Using revPBE in SIESTA 5.4.2, I search for the pressure at which the density of HfTiO4 (I-4m2) equals 6.5 g/cm³, within 0.1 g/cm³. The settings at which I am able to carry out runs are 0, 3, 6 and 12 GPa.

I begin at 0 GPa, which gives 6.1 g/cm³.
My result is too low at this point. Since pressure raises the density, the next setting should be 6 GPa. It gives 6.3 g/cm³.
If I draw a straight line through the last two results, it meets the target near 12.0 GPa. I run the closest available setting, 12 GPa, and obtain 6.5 g/cm³.
That meets the tolerance, and the search is complete.